Selecting from crystals that contain bromine by maximum zone-centre phonon frequency without LO shift

Among 13 crystals that contain bromine, one with a maximum zone-centre phonon frequency without LO shift of 286.8 cm⁻¹ within 50.0 cm⁻¹ is sought. rVV10 calculations in the unnamed plane-wave code, one candidate at a time. Each candidate with its mean atomic mass, known beforehand:

```
candidate,structure,mean atomic mass (u)
AgPbSeBr,P4/nmm,118.49
MnFePBr,Pmm2,55.42
C5Br4,P2_1/c,42.19
ScPbSbBr2,P-6m2,106.74
BiTeBr,Pnma,138.83
PbH22C16Br6N2F2,P-1,19.73
SnBiBr,P3m1,135.86
MgGe2Br6,P-3m1,72.11
YBr,P-3m1,84.41
NbBr3O,C2/m,69.72
CrSBr,Pmmn,54.65
ScPbPBr2,P-6m2,88.59
BiTeBr,P6_3mc,138.83
```

Earlier results for crystals that contain bromine show that a higher mean atomic mass mostly goes with a lower maximum zone-centre phonon frequency without LO shift. This guides the choice of candidates.

For CrSBr, the first candidate, maximum zone-centre phonon frequency without LO shift is 341.1 cm⁻¹. The value is above the target, so the next candidate has a higher mean atomic mass. This is NbBr3O (69.72 u), which gives 750.3 cm⁻¹. The result for NbBr3O runs against the rule of thumb, showing that more than mean atomic mass matters. The search continues. Since the value lies above the target, we choose YBr, a crystal with a higher mean atomic mass (84.41 u). It returns 220.5 cm⁻¹. Below the target, so a lower mean atomic mass is tried next. MgGe2Br6, at 72.11 u, gives 288.8 cm⁻¹. This crystal is the one looked for, and the search ends here.